Screening crystals of space group Pm-3m for a given longitudinal speed of sound

The task is to find, among 14 crystals of space group Pm-3m, one whose longitudinal speed of sound is 6.1 km/s to within 0.2 km/s. Each candidate is calculated in turn with PBEsol in VASP.

Before starting, it helps to look at what is already known. The volume per atom of each candidate has been calculated before and is given below.

| candidate | volume per atom (Å³) |
|---|---|
| Sr3CaO4 | 16.17 |
| Ba3SrCl8 | 30.46 |
| Ge4Te3Se | 24.74 |
| ScRh3B | 13.50 |
| Mg3ZnO4 | 9.45 |
| MgCd3O4 | 12.38 |
| Sr3MgSe4 | 27.91 |
| BaPb3Te4 | 35.70 |
| Ti4CN3 | 9.44 |
| Na4Br3Cl | 24.94 |
| Rb4Br3Cl | 38.96 |
| Pb4Te3Se | 32.23 |
| Rb4IF3 | 32.48 |
| K4Br3Cl | 34.13 |

We can use what is known about crystals of space group Pm-3m. In earlier results, those with a larger volume per atom mostly had a lower longitudinal speed of sound, and we choose the next candidate accordingly.

The search starts at Rb4Br3Cl, and the longitudinal speed of sound we obtain is 2.7 km/s.

To bring the result up, we pick a crystal with a smaller volume per atom, namely Na4Br3Cl at 24.94 Å³. The calculation gives 3.6 km/s.

That is too low, so we turn to a crystal with a smaller volume per atom: ScRh3B, with 13.50 Å³. It gives 6.4 km/s.

Drawing a straight line through the two latest results, we expect the target at a volume per atom of about 14.73 Å³. We take Sr3CaO4, at 16.17 Å³, and obtain 6.2 km/s.

So this crystal fits the target within the tolerance, and we stop here.